### Selection of a crystal by density from crystals of four elements

This search looked for a crystal among 12 crystals of four elements whose density came to 3.18 g/cm³ within 0.20 g/cm³, calculating each candidate in turn with r2SCAN+D4 in the unnamed plane-wave code. The candidates and their known values of mean atomic mass were as follows.

```json
[
  {"candidate": "CuBC4N4 (P-43m)", "mean atomic mass (u)": 17.8},
  {"candidate": "In6TeSe2S3 (Cm)", "mean atomic mass (u)": 89.2},
  {"candidate": "BiSbAs2O8 (Pm)", "mean atomic mass (u)": 50.7},
  {"candidate": "Ca4InAuN2 (Amm2)", "mean atomic mass (u)": 62.5},
  {"candidate": "Ga2In2Sb3P (R3m)", "mean atomic mass (u)": 95.7},
  {"candidate": "H4CSN2 (Pnma)", "mean atomic mass (u)": 9.5},
  {"candidate": "H4CSN2 (P2_1/c)", "mean atomic mass (u)": 9.5},
  {"candidate": "AlGa2AsP2 (P3m1)", "mean atomic mass (u)": 50.5},
  {"candidate": "In6Te2SeS3 (Cm)", "mean atomic mass (u)": 93.3},
  {"candidate": "AlAgSiS4 (I-4)", "mean atomic mass (u)": 41.6},
  {"candidate": "BiSbP2O8 (Pm)", "mean atomic mass (u)": 43.4},
  {"candidate": "MgZnIn4O8 (F-43m)", "mean atomic mass (u)": 48.4}
]
```

In earlier results for crystals of four elements, those with a higher mean atomic mass had mostly shown a higher density. The candidates were selected on this basis.

The first candidate, Ca4InAuN2, gave a density of 5.01 g/cm³. A result that high called for a lower mean atomic mass. The next candidate, AlAgSiS4, with a mean atomic mass of 41.6 u, gave 3.18 g/cm³. This crystal met the tolerance, and the search stopped after two runs.